We require the biaxial strain in the (0001) plane that brings the minimum direct gap of MoSeS (P-6m2) to 0.89 eV (tolerance 0.01 eV). Runs were made with VASP 6.6.1 at the PBE+D3(BJ) level. For this study, calculations are possible at -0.75, 0, +0.75 and +1.5 % and at no other setting.

We began at +1.5 %, which gives 0.71 eV.

The initial run was made at a limit of the range, and its value is below the target. With only one side left to explore, the next run is +0.75 %. The result is 0.79 eV.

Drawing a straight line through the two most recent results puts the target near -0.19 %. At 0 %, the closest available setting, the result is 0.88 eV.

That is close enough to the target, and the search stops at this point.

A complete record of the runs, in order of execution, is given in the table below.

```
strain (%)	minimum direct gap (eV)
1.5	0.71
0.75	0.79
0	0.88
```